The surface energy is to be calculated with HSE06 in the unnamed plane-wave code, one crystal at a time, until one of 15 films with (100) faces is found with a value of 1.20 J/m², within 0.06 J/m².

The following values of mean nearest-neighbour distance come from earlier calculations on the candidates.

| candidate | crystal structure | film | mean nearest-neighbour distance (Å) |
|---|---|---|---|
| Zn4BeTe2Se3(100) | Imm2 | 8.1 Å | 2.411 |
| SrO2(100) | Cmcm | 12.9 Å | 1.806 |
| SiO2(100) | rutile | 8.4 Å | 1.723 |
| ScHfTaO6(100) | P4_2nm | 4.8 Å | 1.909 |
| Mg2AlAgS4(100) | I-42m | 5.7 Å | 2.279 |
| Sr2TiO4(100) | I4/mmm | 3.9 Å | 2.037 |
| Bi2SO2(100) | Pnnm | 7.6 Å | 2.254 |
| HfO2(100) | P2_1/c | 5.0 Å | 1.988 |
| ZnCd4Te4Se(100) | I-4m2 | 9.0 Å | 2.693 |
| SrAlGaSe4(100) | P4/nbm | 3.8 Å | 2.518 |
| Sr3SiO(100) | Pnma | 3.5 Å | 2.569 |
| Zn4CdTe4Se(100) | Imm2 | 8.6 Å | 2.561 |
| Zn3Hg2Se5(100) | Imm2 | 8.2 Å | 2.458 |
| Ca2SnO4(100) | Pbam | 5.7 Å | 2.100 |
| LaZnPO(100) | P4/nmm | 6.0 Å | 2.322 |

Earlier results for films with (100) faces show that those with a larger mean nearest-neighbour distance mostly have a lower surface energy. This guides the choice of the next candidate. We start with Zn3Hg2Se5(100). Its surface energy comes out as 0.25 J/m². The value is too low, so the search turns to a smaller mean nearest-neighbour distance: ScHfTaO6(100), at 1.909 Å, gives 1.18 J/m². This value satisfies the tolerance, and the search among the crystals stops with this one.